Among 10 crystals of space group R-3m that contain germanium, we want one with an elastic constant C12 of 49.2 GPa, give or take 3.0 GPa. The calculations use PBEsol in VASP 6.6.1 and treat one candidate per run.

We start from the mean nearest-neighbour distance of the candidates, taken from earlier calculations and collected in the table below.

```
candidate  mean nearest-neighbour distance (Å)
Si3Ge                                     2.37
Hf3Ge3N8                                  1.97
SiGe5N8                                   1.91
PtGeO2                                    2.03
ZnGeN2                                    2.08
HfGe5N8                                   1.94
Ge3SnTe4                                  2.98
Sc2GeTe                                   2.77
SiGe                                      2.37
MgGeO2                                    2.19
```

Earlier results for crystals of space group R-3m that contain germanium show that those with a larger mean nearest-neighbour distance mostly have a lower elastic constant C12. This guides which candidate to try next. The first candidate is ZnGeN2, and its elastic constant C12 comes out as 128.6 GPa. Since the value is too high, we pick Sc2GeTe, whose mean nearest-neighbour distance is larger at 2.77 Å. The calculation gives 42.5 GPa. The target lies above this result, so the search continues with Si3Ge, which has a smaller mean nearest-neighbour distance of 2.37 Å. It yields 49.6 GPa. That settles it after three runs: this crystal is the one we were looking for.